r2SCAN calculations in GPAW are used to find the strain along [001] under uniaxial stress that gives BaSrZrTiO6 (F-43m) a band gap of 2.68 eV. A result within 0.01 eV counts as a match. Calculations can be run at 0, +1.5, +3 and +4.5 % and at no other settings.

At 0 %, the first result is 2.86 eV. The search began at the end of the range. That first value was too high. So the remaining settings all lie on one side. Next comes +3 %, which gives 2.74 eV. A linear estimate from the last two runs puts the target near +4.5 %. The run is made at +4.5 %, the closest available setting. The result is 2.68 eV. That is within the allowed distance from 2.68 eV. The search is complete.